The aim is to find, among 11 crystals that contain selenium, one with a band gap of 1.24 eV (tolerance 0.04 eV). Each candidate is calculated in turn with HSE06@PBE in GPAW 26.7.0. All crystal structures had been relaxed with PBE+D3(BJ) before these calculations.

Each candidate with its known mean atomic mass:

| candidate | mean atomic mass (u) |
|---|---|
| Al6Se5S (Cm) | 49.07 |
| Zr2SeS3 (P-3m1) | 59.60 |
| GaIn2Se3 (C2/m) | 89.38 |
| Sn4SeS7 (Cm) | 64.85 |
| Ga3In9Te2Se9S (P31m) | 93.36 |
| WMo3Se8 (P-6m2) | 91.95 |
| Al2Tl2Se3S (P3m1) | 91.46 |
| GeSbSe (Pnna) | 91.12 |
| HfSn4Se2S8 (P3m1) | 71.18 |
| GaInSeS (Cm) | 73.89 |
| MoTeSe (P-3m1) | 100.84 |

The choice is guided by earlier results for crystals that contain selenium: where the mean atomic mass is higher, the band gap is mostly smaller.

For WMo3Se8, the first candidate, the result is 1.17 eV. Since the value is too low, we pick GaIn2Se3 with its lower mean atomic mass (89.38 u) and obtain 1.39 eV. Too high. Next is Al2Tl2Se3S, with the higher mean atomic mass of 91.46 u, giving 1.24 eV. The target, 1.24 eV, is met within tolerance, so the search ends with this crystal after three runs.